# Locating the biaxial strain in its plane at which Pd2TeSeS2 (single layer) attains a given minimum direct gap

We seek the biaxial strain in its plane at which the minimum direct gap of Pd2TeSeS2 (single layer) equals 1.371 eV to within 0.006 eV. The calculations use PBE as implemented in GPAW with local orbitals. Runs are limited to -1, 0, +1 and +2 %, and no intermediate settings are available.

At 0 %, the starting point, the result is 1.452 eV. The value exceeds the target. Since one run alone does not indicate the direction, we try +1 % next and obtain 1.417 eV. Drawing a straight line through the two most recent points gives about +2.3 % for the target. The closest setting we can use is +2 %, and it yields 1.368 eV. This agrees with the target of 1.371 eV within the tolerance, and the search ends after three runs.